Sought: the pressure at which WMoS2O2 (P-6m2) has a lattice parameter c of 10.77 Å, within 0.03 Å. Calculated with PBE+D3(BJ) in VASP. No settings other than 0, 2, 4 and 6 GPa are available for runs.

The search starts at 2 GPa, with a result of 10.95 Å. So far the result is too high, and because pressure usually shortens the lattice parameters, the search moves to 6 GPa: 10.64 Å. By a straight line through the last two runs, the target lies near 4.3 GPa. At 4 GPa, the nearest available setting, the result is 10.77 Å. This meets the target within the tolerance. The search ends after three runs.